Search over biaxial strain in the (0001) plane for NbWTeSe3 (P3m1), target volume per atom 23.0 Å³ within 0.1 Å³, using rev-vdW-DF2 in VASP. The settings are limited to -2, -1, 0, +1 and +2 %.

The first setting, 0 %, gives 22.3 Å³.

Because stretching a crystal usually gives it more volume and the current value is too low, +2 % is tried next. It gives 23.0 Å³. This lies within tolerance. No further runs are needed.